### Tuning the minimum direct gap of SiGe (zinc blende) by biaxial strain in the (110) plane

Task: find the biaxial strain in the (110) plane at which SiGe (zinc blende) has a minimum direct gap of 1.390 eV ± 0.040 eV, using PBE in GPAW 26.7.0. No setting other than -1.2, 0, +1.2 and +2.4 % can be run.

The first run, at 0 %, gives 1.307 eV.

Too low. With a single point the direction is unknown, so we try -1.2 %, which gives 1.409 eV. That meets the target 1.390 eV within the tolerance. Search complete after two runs.